One candidate at a time, the shear modulus of 12 crystals of four elements is calculated with MACE-MPA-0 in MACE 0.3.16 until one comes to 65.62 GPa within 7.00 GPa. The table sets out the mean nearest-neighbour distance of every candidate, as known from earlier calculations.

| candidate | structure | mean nearest-neighbour distance (Å) |
|---|---|---|
| Ta2NbMoC4 | C2/m | 2.20 |
| NbAlWC | P6_3mc | 2.29 |
| NiPd3Pt4Si8 | Pm | 2.42 |
| Mg4HgSe2S3 | R3m | 2.52 |
| Fe5Ni4AgPt2 | Pmm2 | 2.61 |
| Al3Ga4InO12 | R3 | 1.92 |
| Hf2Ti2VN5 | C2/m | 2.10 |
| SrSbNO2 | I4/mcm | 2.18 |
| VW2Mo3C6 | P3m1 | 2.17 |
| KLaSn2O6 | Fm-3m | 2.22 |
| TaVBe2C2 | P-6m2 | 1.95 |
| CaZrPI | R3m | 2.78 |

The choice is guided by earlier results for crystals of four elements: where the mean nearest-neighbour distance is larger, the shear modulus is mostly lower.

Candidate one is SrSbNO2: 84.55 GPa. That is too high. The next candidate has a larger mean nearest-neighbour distance: NbAlWC (2.29 Å), which gives 96.98 GPa. NbAlWC runs against the expected trend and moves away from the target. Other factors besides the mean nearest-neighbour distance play a part. The search continues. As the value is above the target, NiPd3Pt4Si8 is chosen next for its larger mean nearest-neighbour distance of 2.42 Å. It yields 67.14 GPa. The result is close enough to the target, and the search among crystals stops here.